### A worked search through crystals of space group Pnma for a given mean nearest-neighbour distance

Among 9 crystals of space group Pnma, the one with a mean nearest-neighbour distance of 2.36 Å is to be found, to within 0.02 Å. The candidates are calculated one at a time in VASP with PBE. Before the search is started, the mean atomic mass is known for every candidate, as shown below.

| candidate | mean atomic mass (u) |
|---|---|
| PbSnS3 | 84.4 |
| LiMnPO4 | 22.4 |
| KNaSe | 47.0 |
| HfTaSi | 129.2 |
| InBiO3 | 74.4 |
| MnCoP | 48.3 |
| NaSbO3 | 38.5 |
| ZnSnO3 | 46.4 |
| LaFeO3 | 48.6 |

Among crystals of space group Pnma, a higher mean atomic mass has mostly been found together with a larger mean nearest-neighbour distance in earlier results. The search is guided by this rule.

First, LaFeO3 is calculated, and a value of 2.07 Å is found.

The value is too low. The next candidate is therefore InBiO3, whose mean atomic mass of 74.4 u is higher, and 2.21 Å is found for it.

A higher mean atomic mass should bring the value up, so PbSnS3 is chosen, with 84.4 u. Its result is 2.60 Å.

Here a search is seen to end without a result. The guiding rule and the values obtained so far suggest that the wanted mean atomic mass lies between 74.4 u and 84.4 u. However, no remaining candidate has a mean atomic mass in this window, so no further run is made. The closest value, 2.21 Å, belongs to InBiO3.